Finding the biaxial strain in the (110) plane that gives TaIrGe (half-Heusler) a chosen in-plane stress

The question is which biaxial strain in the (110) plane brings the in-plane stress of TaIrGe (half-Heusler) to 5.7 GPa, within 0.7 GPa. Calculations with PET-MAD-S 1.6 in UPET answer it. The available settings are -2, -1, +1 and +2 %. No others can be run.

The search starts at −1 %. The result is −3.4 GPa. So far the result is too low. Since more stretching needs more tensile stress, the next setting is +1 %. It gave 3.2 GPa. A straight line through the last two runs reaches the target near +1.8 %. The nearest available setting is +2 %. It gives 6.1 GPa. This meets the target of 5.7 GPa within the tolerance. The search stops after three runs.